### Finding a wanted surface energy among films with (110) faces

In this section I look among 11 films with (110) faces for one whose surface energy is 0.765 J/m², to within 0.050 J/m². Each candidate was calculated in turn with PBEsol+D3, using SIESTA.

The table below gives the mean nearest-neighbour distance for each candidate, as obtained in earlier calculations.

| candidate | crystal structure | film | mean nearest-neighbour distance (Å) |
|---|---|---|---|
| AlAs(110) | zinc blende | 4.1 Å | 2.42 |
| Zn2CdO3(110) | Cmc2_1 | 10.1 Å | 1.97 |
| ZnS(110) | zinc blende | 7.7 Å | 2.28 |
| Sn2IF3(110) | Cmcm | 12.2 Å | 2.38 |
| K2Zn6O7(110) | P4_2/mnm | 7.7 Å | 2.00 |
| CdTe(110) | zinc blende | 9.2 Å | 2.77 |
| In2Ge2O7(110) | C2/m | 5.3 Å | 1.85 |
| RbCl(110) | CsCl type | 11.0 Å | 3.33 |
| ZnO(110) | zinc blende | 4.8 Å | 1.90 |
| RbI(110) | CsCl type | 9.2 Å | 3.75 |
| GaCuSe2(110) | I-42d | 5.9 Å | 2.38 |

To choose among the candidates, I rely on a trend seen in earlier results for films with (110) faces: where the mean nearest-neighbour distance is larger, the surface energy is mostly lower.

I began with ZnO(110), for which the surface energy comes out as 1.631 J/m². As the value is too high, I went on to CdTe(110), whose mean nearest-neighbour distance of 2.77 Å is larger. The calculation gives 0.407 J/m². On a linear estimate, the target corresponds to a mean nearest-neighbour distance of about 2.52 Å. Among the candidates not yet tried, AlAs(110) is closest with 2.42 Å. Its result is 0.843 J/m². In all, I made three runs in this search. On the evidence of those runs and of the rule by which candidates were chosen, the crystal I was seeking should have a mean nearest-neighbour distance between 2.42 Å and 2.77 Å, but no candidate left untried lies in that interval. The closest value among my results was 0.843 J/m², obtained for AlAs(110).